The aim is to find the shear strain between [1-100] and [0001] at which HfBe5 (P6/mmm) has a mean nearest-neighbour distance of 2.1925 Å, to within 0.0020 Å. Each trial setting is calculated with LDA using VASP. Runs are available at 0, +1.5, +3 and +4.5 % and at no other settings.

We begin at 0 % and obtain 2.2014 Å. With the first run at a limit of the range and its value too high, the remaining choices all lie on one side. The run at +1.5 % yields 2.1912 Å.

This is within the tolerance, so the search is complete. By interpolation between the runs, exactly 2.1925 Å would fall at roughly +1.31 %.